Finding a suitable maximum atomic spin moment among films that contain ruthenium

The task is to find, among 12 films that contain ruthenium, a crystal whose maximum atomic spin moment is 1.95 μB, to within 0.05 μB. Each candidate is calculated in turn with r2SCAN in the unnamed plane-wave code. Before these calculations, the structures had been relaxed with another method, PBEsol. Earlier calculations already give the density of states near the Fermi level of each candidate, as listed in the table below.

```
candidate,crystal structure,film,DOS within 0.2 eV of the Fermi level (states/eV per atom)
Al6CoNiRu4(010),Cmmm,6.2 Å,0.5
Ti2Ru2SeO7(010),–,"13 Å, Se at the surface",0.4
AlCo3Ru2(001),–,"12 Å, Al at the surface",1.0
CaRuO3(100),Pnma,11.1 Å,0.2
Co3Ru4(11-20),R-3m,5.2 Å,1.1
CoRuSi2(001),P2_1,13.7 Å,0.3
Ti2Ru2SO7(010),–,"13 Å, S at the surface",0.5
Ni4Pt3Ru2(001),–,"12 Å, Ru at the surface",1.1
CoCu2Ru(11-20),P3m1,7.7 Å,0.7
CuRu3(111),Cu3Au type,8.6 Å,1.0
AlCoRu(001),–,"8 Å, Ru at the surface",0.7
Co2RhRu2(11-20),R3m,7.8 Å,1.2
```

In earlier results for films that contain ruthenium, the density of states near the Fermi level and the maximum atomic spin moment have mostly risen together, so that a higher density of states near the Fermi level usually means a larger maximum atomic spin moment. We follow this pattern when choosing the next candidate.

For the first candidate, AlCoRu(001), the maximum atomic spin moment is 1.85 μB. That is too low, so the next candidate should have a higher density of states near the Fermi level: AlCo3Ru2(001), at 1.0 states/eV per atom. It gives 1.81 μB. AlCo3Ru2(001) does not behave as the rule of thumb predicts, since its result moved away from the target. So other factors besides the density of states near the Fermi level play a part, and the search continues. As the value falls short of the target, a crystal with a higher density of states near the Fermi level is chosen next. This is Co3Ru4(11-20), at 1.1 states/eV per atom, and the result is 1.95 μB. Since the result lies within the tolerance of the target, this is the crystal we were searching for.